The task is to find which of 12 crystals with the Heusler structure comes to a bulk modulus of 102 GPa, allowing 4 GPa. The candidates are calculated with r2SCAN in GPAW 26.7.0, one at a time.

Earlier calculations give the volume per atom for every candidate, as shown in the following table.

```
candidate  volume per atom (Å³)
LiNi2Sn                  13.153
Hf2ZnPd                  18.107
LiPd2Sn                  15.681
Cs2IBr                   45.123
Sc2ZnPd                  18.235
Li2TlPb                  21.397
MnPd2Sb                  16.814
Li2CdPb                  19.692
MnInCu2                  14.732
NaLi2As                  16.485
Li2CdGe                  16.355
Li2CdSi                  15.770
```

Earlier results for crystals with the Heusler structure show that those with a larger volume per atom mostly have a lower value of the bulk modulus. This was used to guide the choice of candidates. Starting with MnPd2Sb, the bulk modulus comes out as 131 GPa. The value is too high. The next choice is therefore Li2TlPb, which has a larger volume per atom of 21.397 Å³, and its result is 33 GPa. A linear estimate points to a volume per atom of about 18.170 Å³. Among the remaining crystals, Hf2ZnPd is closest (18.107 Å³). For it, 142 GPa is found. The last two results give a straight line. The target lies at a volume per atom of about 19.314 Å³. Of the candidates left, Li2CdPb is closest (19.692 Å³). It gives 36 GPa. The value is too low. The next choice is therefore Sc2ZnPd, which has a smaller volume per atom of 18.235 Å³, and its result is 101 GPa. The result is within the tolerance, which means this crystal is the answer, found after five runs.